**Dependence of the maximum zone-centre phonon frequency without LO shift of ScAl2N3 (P3m1) on biaxial strain in the (0001) plane**

Calculations with PBEsol in VASP are used to determine the biaxial strain in the (0001) plane at which ScAl2N3 (P3m1) has a maximum zone-centre phonon frequency without LO shift of 775 cm⁻¹, within 1 cm⁻¹. Calculations are available only at -1, 0, +1 and +2 %, so the question can be answered only for these settings.

The first run, at 0 %, gives 765 cm⁻¹. With the result below the target and no direction yet known, a second run at +2 % is needed. It gives 747 cm⁻¹.

A linear estimate based on the last two results gives about −1.1 %. At −1 %, the nearest available setting, the value is 775 cm⁻¹. Since the target of 775 cm⁻¹ is met within the tolerance, the search stops here.